Among 13 crystals of space group I-4, we look for one with an elastic constant C33 within 10 GPa of 143 GPa. Calculations with SevenNet-0 in SevenNet 0.13.0 are run for one candidate at a time. The table below lists the formation energy of every candidate, taken from earlier calculations.

| candidate | formation energy (eV/atom) |
|---|---|
| InCu2BTe4 | -0.07 |
| AlIn4As5 | -0.28 |
| ZrHfGeSnO8 | -2.55 |
| Si9Sn | 0.03 |
| YTaGe2O8 | -2.42 |
| ZnAgAsO4 | -1.11 |
| Zr2TiNbO8 | -3.02 |
| Zn4SiSnO8 | -1.72 |
| Al4GaP5 | -0.61 |
| Zr2HfSiO8 | -3.25 |
| NiCu2PbS4 | -0.25 |
| HfNbSi2O8 | -2.82 |
| AlGaCdS4 | -0.84 |

In crystals of space group I-4, as earlier results show, the elastic constant C33 is mostly lower where the formation energy is higher. This points to which candidate to take.

1. The first candidate is Zr2HfSiO8, with an elastic constant C33 of 298 GPa.
2. The result is above the target. We therefore turn to a crystal with a higher formation energy, namely ZnAgAsO4 (-1.11 eV/atom), and obtain 45 GPa.
3. The linear estimate from the last two results is a formation energy of about -1.94 eV/atom. Of the crystals left, Zn4SiSnO8, at -1.72 eV/atom, is nearest, and it gives 145 GPa.

The search is therefore complete after three runs, and this crystal is the answer.